This search looked for a maximum atomic spin moment of 3.365 μB, within 0.070 μB, among 10 crystals that contain iron. The maximum atomic spin moment was computed candidate by candidate with PBE in FLEUR. Before these calculations, the structures were relaxed with rev-vdW-DF2. Values of density of states near the Fermi level for all candidates were available from earlier calculations and are tabulated below.

| candidate | structure | DOS within 0.2 eV of the Fermi level (states/eV per atom) |
|---|---|---|
| FeI2 | CdI2 type | 1.0 |
| FeTe2 | P6_3/mmc | 0.7 |
| FeCl2 | R-3m | 0.8 |
| FeBr2 | P-3m1 | 0.9 |
| FeBr2 | CdI2 type | 0.9 |
| FeTe2 | CdI2 type | 1.1 |
| FeCl2 | P-3m1 | 0.8 |
| CrFeCl4 | Cm | 0.5 |
| FeI2 | P-3m1 | 1.0 |
| FeCl2 | CdI2 type | 0.8 |

The choice of candidates followed a trend seen in earlier results for crystals that contain iron: where the density of states near the Fermi level was higher, the maximum atomic spin moment was mostly smaller.

The search began with CrFeCl4, which gave 3.520 μB.

Too high. A higher density of states near the Fermi level was sought, and FeCl2 (R-3m), at 0.8 states/eV per atom, gave 3.546 μB.

With FeCl2 (R-3m) the result moved away from the target, contrary to the rule of thumb. More than the density of states near the Fermi level was involved, so the search went on. Since the value exceeded the target, FeBr2 (P-3m1) was chosen for its higher density of states near the Fermi level of 0.9 states/eV per atom. Its result was 3.476 μB.

A straight line through the two latest results set the target near a density of states near the Fermi level of 1.1 states/eV per atom, so FeTe2 (CdI2 type), at 1.1 states/eV per atom, was calculated next. It gave 1.206 μB.

Below target, so the search moved to a lower density of states near the Fermi level: FeI2 (CdI2 type) (1.0 states/eV per atom) gave 3.400 μB.

With this result inside the tolerance, the crystal was identified and no further candidates were examined. The search used five runs.